# Screening of films that contain mercury for a prescribed ionisation energy

This search determines which of 8 films that contain mercury reaches an ionisation energy of 4.939 eV within 0.030 eV. The ionisation energy is obtained with PBEsol in Quantum ESPRESSO, for one candidate per run. Atomic positions and cell parameters were taken from a preceding PBE relaxation. The candidates and their band gap, as obtained in earlier calculations:

```
candidate        crystal structure    film  band gap (eV)
Hg2As3I(001)                  C2/c   4.2 Å          1.236
MgHgTeSe(11-20)                R3m  13.5 Å          0.945
CdHgTeSe(11-20)                R3m   9.1 Å          0.909
CdHgS2(11-20)                  R3m   4.2 Å          1.560
ZnHg2Te3(010)                 Imm2  13.8 Å          0.486
HgTe(110)              zinc blende  11.8 Å          0.316
HgSe(110)              zinc blende   6.7 Å          0.612
ZnHg4S5(11-20)                 R3m   8.3 Å          0.875
```

Selection rule, valid for films that contain mercury: a larger band gap mostly indicates a higher ionisation energy, according to earlier results.

The search begins with ZnHg4S5(11-20), which gives 5.741 eV. The value is too high. ZnHg2Te3(010), with its smaller band gap of 0.486 eV, is calculated next and yields 5.018 eV. A straight line through the last two results puts the target at a band gap of about 0.443 eV. Of the remaining candidates, HgTe(110) (0.316 eV) comes nearest. It gives 4.954 eV. This crystal meets the criterion, which concludes the search.